Which of these 15 crystals that contain copper has a Young's modulus of 77.5 GPa, within 7.0 GPa? We find out by calculating Young's modulus for one candidate after another with MACE-MPA-0 in MACE 0.3.16. From earlier calculations we already know the volume per atom for every candidate. The table lists them.

| candidate | structure | volume per atom (Å³) |
|---|---|---|
| FeCo3Cu3Mo | P-4m2 | 11.878 |
| ZnCuTe2 | P4/mmm | 22.196 |
| Cu4SiSnO8 | I-4 | 12.498 |
| CuRu3 | P-6m2 | 13.549 |
| MnCuAg2 | P4/mmm | 15.957 |
| La4AlCuO8 | C2/m | 13.859 |
| Ni5Cu4Pd3Sn4 | Pmmm | 14.311 |
| YCoCu | Imma | 15.867 |
| InCuSn2 | P4/mmm | 23.490 |
| Mn2In8CuAg | P422 | 21.499 |
| Sc3CuSe2S3 | P-62m | 30.000 |
| Ti4FeCuIr2 | R-3m | 14.591 |
| CuSiH2O4 | Pm | 7.955 |
| FeCo4CuS8 | F-43m | 14.637 |
| Ga2CuO4 | spinel | 10.717 |

Earlier results for crystals that contain copper show that those with a larger volume per atom mostly have a lower Young's modulus. We can use that to guide the choice.

The first candidate is ZnCuTe2, which gives 58.5 GPa. Since the result is below the target, we pick MnCuAg2 with its smaller volume per atom of 15.957 Å³. That gives 81.4 GPa. That's within the tolerance of the target, so we have found our crystal.